Objective: the biaxial strain in the (0001) plane at which YNbBe2Si2 (P-3m1) has a mean nearest-neighbour distance of 2.365 Å, to within 0.003 Å. Method: PBEsol as implemented in GPAW. Calculations are available only at the following settings: -2, -1, 0, +1 and +2 %.

An initial run at +2 % gives 2.399 Å.

The result so far is too high. Given that stretching a crystal usually moves its atoms apart, +1 % is chosen next and yields 2.382 Å.

Taking the last two results as linear gives about 0.0 % for the target. The nearest available setting is 0 %, with 2.365 Å.

As this is within tolerance of the target value, no further runs are needed.